Goal: find which of 8 crystals of space group P-6m2 has a density of 3.213 g/cm³, within 0.200 g/cm³. We calculate the density one candidate at a time with PBE in VASP 6.6.1. Here is the mean atomic mass for every candidate, known before the search:

| candidate | mean atomic mass (u) |
|---|---|
| Sc5S | 43 |
| ZnSi3N | 33 |
| TiB4 | 18 |
| ScGaS | 49 |
| Au2TeS3 | 103 |
| InBiSe4 | 107 |
| PrAgC | 87 |
| LiCl | 21 |

Among crystals of space group P-6m2, a higher mean atomic mass mostly goes with a higher density in earlier results. We use that to guide the choice. Run 1 is LiCl, and the density comes out as 1.981 g/cm³. Below target. Next is Sc5S, with a higher mean atomic mass (43 u). Result: 3.097 g/cm³. That matches 3.213 g/cm³ within the tolerance, so this is our crystal.